Which of the 9 crystals of space group R32 that contain oxygen has a minimum direct gap within 0.10 eV of 3.32 eV? I calculated the candidates in turn with HSE06, using the unnamed plane-wave code. The geometries used here come from an earlier relaxation with PBE. The mean atomic mass of each candidate is already known and is listed below.

| candidate | mean atomic mass (u) |
|---|---|
| ScGaO3 | 33 |
| YAl2BiO6 | 45 |
| KLiTa2O6 | 50 |
| ScInO3 | 42 |
| SrTi2SnO6 | 40 |
| LaYAl2O6 | 38 |
| YScO3 | 36 |
| ScBiO3 | 60 |
| ScAlO3 | 24 |

For crystals of space group R32 that contain oxygen, previous results indicate that the mean atomic mass and the minimum direct gap tend to move in opposite directions: where the mean atomic mass is higher, the minimum direct gap is mostly smaller. This informs the order of candidates. Starting with ScGaO3, the result is 5.47 eV. The value is too high. Moving to a higher mean atomic mass, the next candidate was KLiTa2O6, with 50 u, and it gave 3.94 eV. A linear estimate from the last two results points to a mean atomic mass near 57 u. The closest remaining candidate is ScBiO3, at 60 u, which gives 3.26 eV. This crystal is accordingly the one that was being looked for, and no further candidates need to be examined.